A density of states near the Fermi level of 0.39 states/eV per atom, to within 0.01 states/eV per atom, is sought among 10 crystals that contain titanium. Each candidate in turn is calculated with PBEsol in GPAW 26.7.0. Values of the mean nearest-neighbour distance for all candidates, obtained in earlier calculations, are collected in the table below.

```
candidate     structure  mean nearest-neighbour distance (Å)
Ti6Si2Ge          P-62m                               2.5776
HfTi2CN2           P3m1                               2.1540
TiZn2Pd         Heusler                               2.6349
TiSiGe             F222                               2.5731
TiTaSi     half-Heusler                               2.6361
ZrHf2TiN4          Cmmm                               2.2022
TiAlAgRu          I-4m2                               2.6428
TiMo2Si6           C222                               2.5166
LaTi2BiO6        P4/mmm                               2.1172
Ti2Al5Pt             P2                               2.7205
```

Earlier results for crystals that contain titanium show that those with a larger mean nearest-neighbour distance mostly have a higher density of states near the Fermi level. This trend, which holds for crystals that contain titanium, guides the choice of candidates. The first candidate is Ti6Si2Ge, with a density of states near the Fermi level of 0.61 states/eV per atom. Since the result exceeds the target, ZrHf2TiN4 is chosen next for its smaller mean nearest-neighbour distance of 2.2022 Å. Its value is 0.35 states/eV per atom. This is too low, so the next candidate has a larger mean nearest-neighbour distance: TiMo2Si6, with 2.5166 Å. It gives 0.39 states/eV per atom. The crystal sought has therefore been found, after three runs.